Matching a target volume per atom within crystals that contain indium

Which of 13 crystals that contain indium reaches a volume per atom of 11.416 Å³ within 0.700 Å³? We answer this by calculating each candidate in turn with SevenNet-0 in SevenNet.

For every candidate, we know the mean atomic mass in advance, as the table shows.

```
candidate           mean atomic mass (u)
Ti3InO6 (R3)                        35.4
ScAl4GaIn2O12 (P1)                  32.2
InBP2 (P-4m2)                       46.9
GaIn2SbAs2 (P3m1)                   95.2
Ga3In3Sb3As2P (Pm)                  91.6
NbInO4 (Cmmm)                       45.3
LaYIn2O6 (P4/mmm)                   55.3
Sr2InAgO4 (P4/mmm)                  57.7
LaInO3 (Pnma)                       60.3
Cs2InCuBr6 (Fm-3m)                  92.4
In2CuAg4Au (Pmm2)                  115.2
InAu4Sb (F-43m)                    170.7
In2Ni3Pd (I4mm)                     85.4
```

Earlier results for crystals that contain indium show that those with a higher mean atomic mass mostly have a larger volume per atom. This guides the choice of candidates. The search starts with In2CuAg4Au and yields 18.246 Å³. Too high. The next candidate, In2Ni3Pd, has a lower mean atomic mass (85.4 u) and yields 15.698 Å³. From a linear estimate, the target lies at a mean atomic mass of about 35.3 u. Among the candidates left, Ti3InO6 is closest with 35.4 u, giving 11.500 Å³. This crystal meets 11.416 Å³, and the search concludes.